## Strain normal to the plane of ZrHfO4 (Pc) as a function of biaxial strain in the (001) plane

For ZrHfO4 (Pc), which biaxial strain in the (001) plane gives a strain normal to the plane of 0.341 %, within 0.070 %? Each run is an r2SCAN calculation in the unnamed code. The calculations can be done at -1, -0.5, +0.5 and +1 % and at no other setting.

A first calculation at +0.5 % yields -0.340 %.

Because a crystal that is stretched in a plane usually gets thinner across it and the current value is too low, the next setting to try is -0.5 %. This yields 0.331 %.

That meets the tolerance, and the search stops after two runs.